Using PBE in VASP 6.6.1, we search for the share of Al replaced by In at which MnAl2Co (P4/mmm) has a volume per atom of 16.7 Å³, to within 0.2 Å³. Calculations are available only at 0, 25, 50, 75 and 100 %.

Starting at 25 %, we obtain 13.2 Å³. A single run leaves the direction open, and the value is below the target. We therefore calculate at 0 % as well and obtain 12.2 Å³. We reverse direction to 50 %, since the previous step led away from the target. This gives 14.4 Å³. The last step moved in the right direction but not far enough, so the next run is at 75 %, further on. It gives 15.6 Å³. The linear estimate from the last two runs places the target near 98 %. We run at 100 %, the closest available setting, and obtain 16.6 Å³. The result meets the target of 16.7 Å³ within the tolerance, ending the search after five runs.